Searching among crystals that contain germanium for a chosen transverse speed of sound

Task: among 11 crystals that contain germanium, locate one whose transverse speed of sound lies within 0.1 km/s of 3.5 km/s. Each candidate gets its own PET-OMAD-S calculation in UPET. Earlier calculations supply the volume per atom of the candidates. They appear in the following table.

```
candidate    structure  volume per atom (Å³)
SiGePbC            R3m                  19.7
Ge5SnPb4           I-4                  31.0
TiMoSiGe          P3m1                  15.2
LiCo2Ge        Heusler                  10.5
Si2Ge2C             Cm                  16.5
HfSiGeN4            Cc                  11.4
Ti2TaPd3Ge3       Amm2                  15.3
GeO2          I4_1/amd                  10.5
HfGeSe          P4/nmm                  18.3
TaSi3Ge3C         P3m1                  18.5
Ge2SnPb           P3m1                  30.1
```

Among crystals that contain germanium, a larger volume per atom mostly goes with a lower transverse speed of sound, according to earlier results. The search uses this to pick candidates.

We start with Ge5SnPb4 and get 1.4 km/s. Since the value is too low, we try TiMoSiGe, which has a smaller volume per atom (15.2 Å³). Result: 3.2 km/s. A straight line through the last two results puts the target at a volume per atom of about 12.6 Å³. Of the candidates left, HfSiGeN4 comes nearest (11.4 Å³) and gives 3.3 km/s. The result lies below the target. Next is LiCo2Ge, whose volume per atom is smaller (10.5 Å³), and it yields 3.6 km/s. That settles it. This crystal is the one sought, found after four runs.